The task is to find, among 12 crystals of space group P3m1, a crystal with an effective hole mass of 0.436 mₑ. The tolerance is 0.020 mₑ. The calculations use TASK in GPAW, one candidate at a time. The structures used here were not relaxed with the same method. Their relaxation had been done with PBE.

The table below gives the minimum direct gap for each candidate. These values come from earlier calculations.

```json
[
  {"candidate": "GeSiC2", "minimum direct gap (eV)": 3.917},
  {"candidate": "SiC", "minimum direct gap (eV)": 3.669},
  {"candidate": "MgZnSeS", "minimum direct gap (eV)": 3.302},
  {"candidate": "Cd6TeSe2S3", "minimum direct gap (eV)": 1.139},
  {"candidate": "SiSnC2", "minimum direct gap (eV)": 2.546},
  {"candidate": "Ga4As3P", "minimum direct gap (eV)": 1.505},
  {"candidate": "SnC", "minimum direct gap (eV)": 1.177},
  {"candidate": "GaAlN2", "minimum direct gap (eV)": 4.012},
  {"candidate": "Zn2HgSeS2", "minimum direct gap (eV)": 0.683},
  {"candidate": "Zn2CdSeS2", "minimum direct gap (eV)": 1.954},
  {"candidate": "Si3PbC4", "minimum direct gap (eV)": 1.463},
  {"candidate": "SiPbC2", "minimum direct gap (eV)": 0.513}
]
```

We use a rule from earlier results for crystals of space group P3m1. In these crystals, the effective hole mass mostly rises with the minimum direct gap. So a larger minimum direct gap points to a larger effective hole mass.

1. GeSiC2 is the first candidate. It gives an effective hole mass of 0.513 mₑ.
2. This is above the target. A smaller minimum direct gap should help. SiC has a minimum direct gap of 3.669 eV, and its result is 0.551 mₑ.
3. Against the rule of thumb, SiC moved the value away from the target. The minimum direct gap is therefore not the only thing that matters. The search proceeds. Since the result is too high, the next candidate has a smaller minimum direct gap. It is SiSnC2, whose minimum direct gap is 2.546 eV. The calculation gives 0.440 mₑ.

This is within the tolerance of the target. This crystal is the one we were looking for.